To find the biaxial strain in the (001) plane at which Ba4AlSn3 (Pmm2) has a density of 4.65 g/cm³ (within 0.01 g/cm³), I ran a series of PBE calculations with VASP. Only 0, +1.2, +2.4 and +3.6 % are available as settings for the runs.

Starting at 0 %, the calculation yields 4.87 g/cm³. Because stretching a crystal usually lowers its density, a result that is too high points toward +2.4 %. Running that setting gives 4.72 g/cm³. A straight line through the last two runs reaches the target at about +3.5 %. The nearest available setting is +3.6 %, which gives 4.64 g/cm³. This is close enough to the target of 4.65 g/cm³, and the search ends after three runs.